### Finding the shear strain between [0001] and [1-100] that gives GaAs (wurtzite) a target minimum direct gap

We determine the shear strain between [0001] and [1-100] at which GaAs (wurtzite) has a minimum direct gap of 0.823 eV. The tolerance is 0.006 eV. Calculations use v2-sregTM as implemented in VASP 6.6.1. All structures had been relaxed with HSE06 before these calculations. Calculations are available only at 0, +1.8, +3.6 and +5.4 %.

We start at 0 %. This gives 0.886 eV. Starting from the end of the range gives a value that exceeds the target. All remaining settings lie on one side. The next choice is +3.6 %, giving 0.824 eV. The target, 0.823 eV, is thus met within the tolerance. In total the search took two runs.